## A search over share of Al replaced by Hg for a given lattice parameter a in ZrAl3 (I4/mmm)

The question is at which share of Al replaced by Hg the lattice parameter a of ZrAl3 (I4/mmm) reaches 4.0692 Å, to within 0.0050 Å. We answer it by calculation with PBE in SIESTA 5.4.2. We should keep in mind that runs can only be made at the following settings: 0, 4.17, 8.33 and 16.67 %.

The first run, at 4.17 %, gives 4.0420 Å. The value is below the target. With a single point the direction is not yet known, so a second run follows at 0 %. It gives 4.0186 Å. A linear estimate from the last two runs puts the target at roughly 9.0 %. The nearest setting is 8.33 %, which gives 4.0724 Å. With this the target of 4.0692 Å is reached within the tolerance, and the search ends after three runs.